## Crystals of space group R3m: search for a prescribed effective electron mass

From a set of 17 crystals of space group R3m, a crystal with an effective electron mass of 0.308 mₑ is sought, with a tolerance of 0.050 mₑ. The effective electron mass is computed for one candidate at a time using HSE06 in VASP 6.6.1.

For all candidates, the minimum direct gap has already been calculated. The values are collected below.

<table>
<tr><th>candidate</th><th>minimum direct gap (eV)</th></tr>
<tr><td>BaScNbSnO6</td><td>3.3</td></tr>
<tr><td>GaCdSbSe</td><td>0.9</td></tr>
<tr><td>Ge3PbTe4</td><td>1.1</td></tr>
<tr><td>InCdAsTe</td><td>0.4</td></tr>
<tr><td>ZnAlSbSe</td><td>1.0</td></tr>
<tr><td>ZnInAsSe</td><td>1.0</td></tr>
<tr><td>KNbO3</td><td>4.9</td></tr>
<tr><td>ZnAl4As4Se</td><td>2.5</td></tr>
<tr><td>ZnAlSeN</td><td>0.3</td></tr>
<tr><td>Li3NbTe3Se</td><td>2.7</td></tr>
<tr><td>CsNO3</td><td>5.3</td></tr>
<tr><td>InBN2</td><td>2.1</td></tr>
<tr><td>ZnS</td><td>3.3</td></tr>
<tr><td>AlCdSbSe</td><td>1.2</td></tr>
<tr><td>ZnAlPSe</td><td>3.1</td></tr>
<tr><td>GaBN2</td><td>4.9</td></tr>
<tr><td>AlBN2</td><td>5.4</td></tr>
</table>

The selection of candidates is guided by earlier results for crystals of space group R3m, in which a larger minimum direct gap mostly goes with a larger effective electron mass.

Starting with ZnAlSbSe, the result obtained is 0.141 mₑ. Since the result falls short of the target, the next candidate should have a larger minimum direct gap. AlCdSbSe, at 1.2 eV, is selected and yields 0.126 mₑ. Contrary to expectation, the result for AlCdSbSe is further from the target. The minimum direct gap alone does not account for the behaviour, and the search continues. Being below the target, this result points to a crystal with a larger minimum direct gap. InBN2, whose minimum direct gap is 2.1 eV, gives 0.240 mₑ. Being below the target, this result points to a crystal with a larger minimum direct gap. ZnAl4As4Se, whose minimum direct gap is 2.5 eV, gives 0.334 mₑ. This is the crystal that was sought, and the search concludes here.